## Finding a chosen band gap among crystals of space group Cm that contain nitrogen

Here the question is which of 8 crystals of space group Cm that contain nitrogen gives a band gap of 0.689 eV. A deviation of 0.090 eV is allowed. The band gap is calculated candidate by candidate, using r2SCAN+rVV10 in VASP. The crystal structures were relaxed beforehand with rev-vdW-DF2. Each candidate comes with a known mean atomic mass. The values are listed here.

```
candidate   mean atomic mass (u)
AlGa3Sb2N2                  63.5
AlB5N6                      13.8
AlB3P2N2                    18.7
InB3P2N2                    29.7
AlB5P2N4                    16.6
GaB3P2N2                    24.0
B6PN5                       13.8
AlBN2                       16.5
```

Earlier results for crystals of space group Cm that contain nitrogen show a trend. Those with a higher mean atomic mass mostly have a smaller band gap. This guides the choice. AlB5N6 is calculated first. The result is 3.095 eV. The result is above the target. A crystal with a higher mean atomic mass is needed. AlGa3Sb2N2 has a mean atomic mass of 63.5 u, and it gives 0.000 eV. This lies below the target. A lower mean atomic mass should help. GaB3P2N2 is taken next, with a mean atomic mass of 24.0 u. The result is 0.643 eV. This crystal meets the target of 0.689 eV. The search is complete.